Task: determine the biaxial strain in the (001) plane for which the maximum zone-centre phonon frequency without LO shift of ScRu (CsCl type) equals 213.9 cm⁻¹ to within 0.6 cm⁻¹, using PET-MAD-S 1.6 calculations in UPET 0.3.1. Only -1, -0.5, 0, +0.5 and +1 % may be used as settings for the runs.

Run 1 at +0.5 %: 204.1 cm⁻¹.
This is too low, and one run does not show which way to go, so a second run is made at +1 %. It gives 201.4 cm⁻¹.
A straight line through the last two runs reaches the target at about -1.31 %. The nearest available setting is -1 %, which gives 213.6 cm⁻¹.
That lies within the tolerance, and the search is complete after three runs.